Searching crystals of space group I4/mmm for a given mean nearest-neighbour distance

Target: a mean nearest-neighbour distance of 2.58 Å, within 0.02 Å. Candidates: 8 crystals of space group I4/mmm. Each is calculated in turn with PBE, using GPAW 26.7.0. Already known for every candidate is its mean atomic mass:

```
candidate,mean atomic mass (u)
BaAu2Se2,138
TaBe12,22
Ba2SnO4,65
BaPd2As2,100
HfVGe,101
Co2NiPt,93
AlFe2Mo,59
Sr2VO4,41
```

For crystals of space group I4/mmm, a higher mean atomic mass has mostly gone with a larger mean nearest-neighbour distance in earlier results, and the choice follows this.

First candidate: TaBe12, with 2.17 Å. To raise the result, the next crystal has a higher mean atomic mass: Ba2SnO4, 65 u, giving 2.26 Å. The result is below the target. A higher mean atomic mass is needed, so HfVGe (101 u) comes next and gives 2.66 Å. Drawing a straight line through the last two results gives a mean atomic mass of about 94 u. The closest remaining crystal is Co2NiPt, at 93 u, with 2.57 Å. That is the crystal we were looking for, found after four runs.